The task is to find which of 11 crystals of three elements has a bulk modulus of 82.30 GPa, to within 7.00 GPa. The bulk modulus is calculated for one candidate at a time with PBEsol+D3(BJ)-ATM in the unnamed plane-wave code. Values of mean nearest-neighbour distance from earlier calculations are available for all candidates and are given here.

```
candidate         structure  mean nearest-neighbour distance (Å)
CaMg2Sb2              P-3m1                                2.880
HgZnTe2               P-4m2                                2.655
NaMgAs               P4/nmm                                2.735
ZnHg3Te4              P-43m                                2.680
Zn3HgTe4              P-43m                                2.628
NaMgP                P4/nmm                                2.655
ZrGeO4                I-4m2                                1.924
YAlO3                  Imma                                1.944
CaMg2Bi2              P-3m1                                2.949
YAlO3      cubic perovskite                                1.980
Al3AsP2                P3m1                                2.364
```

For crystals of three elements, previous results indicate that the bulk modulus is mostly lower where the mean nearest-neighbour distance is larger. The choice of the next candidate follows this trend.

1. We began with CaMg2Bi2, which gives 42.20 GPa.
2. The value falls short of the target. We therefore moved to NaMgAs, whose mean nearest-neighbour distance is smaller at 2.735 Å, and obtained 39.09 GPa.
3. The result for NaMgAs does not follow the trend with mean nearest-neighbour distance, so the mean nearest-neighbour distance is clearly not all that counts. Next comes Zn3HgTe4, chosen for its smaller mean nearest-neighbour distance of 2.628 Å because the last result was too low, and it yields 53.04 GPa.
4. The straight line through the two latest results meets the target at a mean nearest-neighbour distance of about 2.404 Å. Among the remaining crystals Al3AsP2, with 2.364 Å, is closest, and its result is 85.90 GPa.

This crystal fits the target, and the search stops here.